We sought to identify which of 12 crystals that contain gallium has a minimum direct gap of 1.872 eV, to within 0.070 eV, by calculating the minimum direct gap of one candidate at a time with PBE+D3(BJ) in CP2K 2026.2. The crystal structures used in these calculations had previously been relaxed with PBEsol. Below, the candidates are listed together with their previously known mean atomic mass.

| candidate | mean atomic mass (u) |
|---|---|
| AlGa2N3 (Imm2) | 35 |
| AlGa2N3 (P3m1) | 35 |
| AlGa2As2P (Pm) | 58 |
| AlGa3In2N6 (P31m) | 46 |
| Ga3InO6 (Cm) | 42 |
| AlGa2P3 (I-4m2) | 43 |
| GaIn3O6 (R32) | 51 |
| Al6GaInN8 (Pm) | 29 |
| AlGa2P3 (P3m1) | 43 |
| AlGa2Sb3 (P3m1) | 89 |
| LuGaO3 (C2/m) | 59 |
| GaAsO4 (P3_121) | 35 |

Earlier data for crystals that contain gallium suggest that the mean atomic mass and the minimum direct gap vary in opposite directions: where the mean atomic mass is higher, the minimum direct gap is mostly smaller. The choice of candidates followed this pattern.

The first candidate, AlGa2N3 (P3m1), gave a minimum direct gap of 2.389 eV.

To lower the value, a candidate with a higher mean atomic mass was selected. AlGa3In2N6, with 46 u, gave 1.298 eV.

Fitting a straight line to the last two results suggests a mean atomic mass of roughly 40 u. Ga3InO6, at 42 u, is the closest of the candidates left and gave 1.838 eV.

The target is met by Ga3InO6, with a value of 1.838 eV, after three runs.